Question: at which share of N replaced by C does the lattice parameter a of ZrN (rock salt) reach 4.629 Å, within 0.006 Å? Calculations with PBEsol in the unnamed code answer it. Runs are possible only at 0, 25, 50, 75 and 100 %.

The first try uses 0 % and yields 4.552 Å. The first run uses the setting at one end of the range and gives a value that is too low. Only settings on one side remain, so 50 % comes next. It gives 4.611 Å. By a straight line through the two latest runs, the target falls at about 65 %. The closest setting, 75 %, yields 4.641 Å. The target, 4.629 Å, falls between two neighbouring settings, 50 % and 75 %. Neither result lies within the tolerance, so no setting fits. 75 % comes nearest with 4.641 Å. By linear interpolation, the target corresponds to about 65 %.